The target is a shear modulus of 111.6 GPa, within 4.0 GPa. The candidates are 10 crystals that contain arsenic. One candidate at a time is calculated with r2SCAN+D3(BJ) in the unnamed plane-wave code.

The following table shows the volume per atom for each candidate. The values come from earlier calculations.

| candidate | structure | volume per atom (Å³) |
|---|---|---|
| InAs | zinc blende | 28.08 |
| CdAsSe3 | R-3 | 25.74 |
| Al3AsP2 | P3m1 | 21.03 |
| LiAsI4 | C2/m | 33.40 |
| TiNbAsC | P4/mmm | 14.03 |
| AsTeS2 | P1 | 29.36 |
| TaAs | I4_1md | 17.09 |
| AsPTe3 | C2/m | 27.06 |
| Al3In3SbAs3P2 | P31m | 25.28 |
| As3PTe6 | Cm | 27.90 |

The choice of candidate follows a rule for crystals that contain arsenic. In earlier results, a larger volume per atom mostly came with a lower shear modulus. Candidate one is Al3In3SbAs3P2. The calculated value is 35.1 GPa. The value is too low. The search moves to a smaller volume per atom. For TiNbAsC, with 14.03 Å³, the result is 114.6 GPa. The crystal matches the target within the tolerance. No further candidates are needed.